Which biaxial strain in the (111) plane gives Ba2ZrPbO6 (Fm-3m) the mean nearest-neighbour distance we want?

At which biaxial strain in the (111) plane does the mean nearest-neighbour distance of Ba2ZrPbO6 (Fm-3m) reach 2.272 Å, to within 0.002 Å? Calculations with r2SCAN in VASP can answer that. Runs are possible at -1.5, -0.75, 0, +0.75 and +1.5 %, and at no other settings.

The search opens at +0.75 %, with a result of 2.279 Å.

It is well established that stretching a crystal usually moves its atoms apart. Given that the current value is too high, 0 % is the natural next choice, and it yields 2.275 Å.

A straight line through the last two runs reaches the target at about −0.56 %. The nearest available setting is −0.75 %, which gives 2.266 Å.

No available setting hits the target. Between the neighbouring settings −0.75 % and 0 %, the results bracket 2.272 Å without either being close enough. Of the pair, 0 % comes nearest, at 2.275 Å. Drawing a straight line between the two results suggests the target would be met at about −0.25 %.